### Matching a wanted volume per atom among crystals that contain selenium

The question is which of 16 crystals that contain selenium reaches a volume per atom of 22.66 Å³, within 0.50 Å³. We answer it by calculating one candidate after the other with PBE in VASP 6.6.1.

Each candidate's mean atomic mass is already available. The table below collects these values.

| candidate | structure | mean atomic mass (u) |
|---|---|---|
| TiSe | NiAs type | 63 |
| ZnCd2Se2S | P4/mmm | 80 |
| Ti2SeS | P-6m2 | 52 |
| BSe | P6_3/mmc | 45 |
| PdPtSe4 | P-3m1 | 103 |
| GaTlSe3 | cubic perovskite | 102 |
| Be3Se | I4/mmm | 27 |
| Sb2Se | P4/mmm | 107 |
| AsSe2 | CdI2 type | 78 |
| BaCd3Se4 | I4/mmm | 99 |
| Cd2Se3 | R-3m | 92 |
| Ga2Ge2Se3 | P3m1 | 75 |
| Mg7Se | I4/mmm | 31 |
| Zn5BeSe6 | C2 | 67 |
| BeSe3 | P6/mmm | 61 |
| PtTeSe3 | R32 | 112 |

For crystals that contain selenium, earlier results suggest that mean atomic mass and volume per atom mostly rise together. A candidate with a higher mean atomic mass is therefore likely to have a larger volume per atom, and we choose accordingly.

1. Our first candidate, Ti2SeS, has a volume per atom of 16.04 Å³.
2. This is too low, so we turn to a crystal with a higher mean atomic mass: Cd2Se3, whose mean atomic mass is 92 u. It gives 26.16 Å³.
3. A straight line through the last two results puts the target at a mean atomic mass of about 78 u. Among the crystals left, AsSe2 comes nearest, with 78 u, and it gives 25.32 Å³.
4. Since we are above the target, we choose a crystal with a lower mean atomic mass. TiSe, at 63 u, gives 17.28 Å³.
5. By a straight-line estimate, we want a mean atomic mass of about 73 u. The remaining candidate closest to this is Ga2Ge2Se3, at 75 u, and it gives 25.99 Å³.
6. A linear estimate from the last two results points to a mean atomic mass of about 70 u. Of those left, Zn5BeSe6 is nearest at 67 u. It gives 22.53 Å³.

We have found it: Zn5BeSe6, with 22.53 Å³, after six runs.